Which of 13 crystals of space group P3m1 has an elastic constant C13 of 90.49 GPa, to within 5.00 GPa? We calculate the elastic constant C13 for one candidate at a time, using PET-OMat-S in UPET. From earlier calculations we have the volume per atom for each candidate. These values are shown below.

| candidate | volume per atom (Å³) |
|---|---|
| Ga3CoCu | 14.5 |
| ZnCd7Te8 | 35.5 |
| Hf2TaSiC2 | 14.0 |
| MgMnTe2 | 33.4 |
| Ga3BSbP3 | 20.2 |
| Ga2B2PN3 | 10.4 |
| Ni3Pt2Si3Ge2 | 15.5 |
| ZrTiWN3 | 10.6 |
| Co6Ni5Cu | 10.9 |
| CoNiSn | 13.8 |
| Al6Ni2CuPt | 14.8 |
| Mg2ZnCdSe4 | 26.9 |
| FeNiMo | 12.9 |

For crystals of space group P3m1, earlier results indicate that volume per atom and elastic constant C13 mostly run against each other. A larger volume per atom tends to mean a smaller value of elastic constant C13, and we let this steer the search.

The search opens with CoNiSn, whose elastic constant C13 is 69.31 GPa. The value lies below the target, so the next candidate should have a smaller volume per atom. We take Co6Ni5Cu, with 10.9 Å³, and obtain 87.73 GPa. This crystal is therefore the one we were looking for.